The aim is to find the biaxial strain in the (001) plane at which the density of LiZnP (half-Heusler) equals 3.605 g/cm³ to within 0.010 g/cm³. I use PBE calculations carried out with Quantum ESPRESSO 7.5. Calculations were feasible at -2, -1, 0, +1 and +2 % and at no other setting.

My first run, at 0 %, gives 3.623 g/cm³. At this point my result was too high. It is known that stretching a crystal usually lowers its density, so the next setting I chose was +2 %, and it yielded 3.522 g/cm³. I take +1 % next, between 0 % and +2 %, whose results lie on either side of the target. It gives 3.574 g/cm³. Neither 0 % nor +1 % reaches 3.605 g/cm³ within the tolerance, although these neighbouring settings enclose it. I therefore report 0 %, whose result of 3.623 g/cm³ is the closest. From a linear interpolation between the two results, the target would be met at about +0.4 %.